The aim is to find which of 8 tungsten-doped crystals that contain molybdenum has a substitution energy of 0.077 eV, within 0.010 eV. The substitution energy is calculated with r2SCAN+rVV10 in the unnamed plane-wave code, one candidate at a time.

Values of the distance to the site's neighbours for the candidates are known from earlier calculations and are collected below.

```
candidate  crystal structure                                                                defect  mean distance to neighbours (Å)
NbMoN2                 P-6m2                                             W-doped, cell of 36 atoms                            2.138
MoN                  WC type                                             W-doped, cell of 36 atoms                            2.146
RuMo                 WC type                                             W-doped, cell of 36 atoms                            2.733
TaMoS4                 P-6m2     W-doped, +1% biaxial strain in the (0001) plane, cell of 24 atoms                            2.419
MoS2                P6_3/mmc  W-doped, +0.75% biaxial strain in the (0001) plane, cell of 24 atoms                            2.401
Mo3Se4                   R-3                                             W-doped, cell of 28 atoms                            2.642
VMoN2               P6_3/mmc                                             W-doped, cell of 32 atoms                            2.081
Ti2MoSi2              P4/mbm                                             W-doped, cell of 30 atoms                            2.560
```

The choice is guided by earlier results for tungsten-doped crystals that contain molybdenum, in which a larger distance to the site's neighbours was mostly accompanied by a lower substitution energy.

The first calculation is made for W-doped Ti2MoSi2 and yields 0.260 eV.

Because the last result is too high, the search moves to a crystal with a larger distance to the site's neighbours, namely W-doped Mo3Se4 (2.642 Å). The result is 0.450 eV.

The value for W-doped Mo3Se4 runs against the expected trend and lies further from the target. Other factors besides the distance to the site's neighbours play a part, and the search continues. Because the last result is too high, the search moves to a crystal with a larger distance to the site's neighbours, namely W-doped RuMo (2.733 Å). The result is 0.070 eV.

This is close enough to the target of 0.077 eV, and the search among the crystals ends here.